Among 15 crystals that contain bismuth, one with an effective electron mass of 0.139 mₑ, within 0.030 mₑ, is to be found. Candidates are calculated one by one with PBE+D3(BJ) in GPAW. The table below lists the minimum direct gap for each candidate, taken from earlier calculations.

| candidate | structure | minimum direct gap (eV) |
|---|---|---|
| CuBiSCl2 | Cmcm | 0.665 |
| NaBiO2 | P4mm | 1.269 |
| BiSBr | Pnma | 1.963 |
| Bi2TeSe2 | R-3m | 0.514 |
| TaBiC2 | R3m | 1.179 |
| BiSbSe2I2 | P2_1/m | 1.365 |
| Bi2Sb2Te2SeS3 | Cm | 0.527 |
| BiTeI | P6_3mc | 1.189 |
| Bi2S3 | R-3m | 0.525 |
| YBiI6 | R3 | 2.878 |
| BiI3 | R-3 | 2.373 |
| BiSbSe2I2 | Pmc2_1 | 1.421 |
| AgBiCl4 | C2/m | 1.644 |
| AlBBiAs | R3m | 0.329 |
| BiS2 | C2/m | 1.228 |

Among crystals that contain bismuth, a larger minimum direct gap mostly goes with a larger effective electron mass, according to earlier results. This helps us choose the next candidate.

The first candidate is YBiI6, and its effective electron mass comes out as 2.005 mₑ. Since the value is too high, we look for a smaller minimum direct gap. AlBBiAs, at 0.329 eV, gives 0.045 mₑ. The linear estimate from the last two results is a minimum direct gap of about 0.451 eV. We take Bi2TeSe2, whose minimum direct gap of 0.514 eV is nearest, and obtain 0.119 mₑ. This is the crystal we were looking for, so the search ends after three runs.